The task is to find the thickness of a film with (010) faces that gives RuAs2 (Pnnm) a mean nearest-neighbour distance of 2.4271 Å, to within 0.0020 Å. The mean nearest-neighbour distance is calculated with r2SCAN in the unnamed plane-wave code. Calculations can be run only at the settings 6.2, 9.3, 12.3 and 15.4 Å.

We begin at 6.2 Å. The result is 2.3914 Å. The opening run sat at one end of the range of settings. Its value is too low. This leaves only the settings on one side. The search continues with 9.3 Å, which yields 2.4088 Å. A further step in the same direction is needed. The run at 12.3 Å gives 2.4207 Å. The direction was right, but the step was too short. At 15.4 Å, further along, the value is 2.4276 Å. With this result the target is met within the tolerance. In total the search took four runs.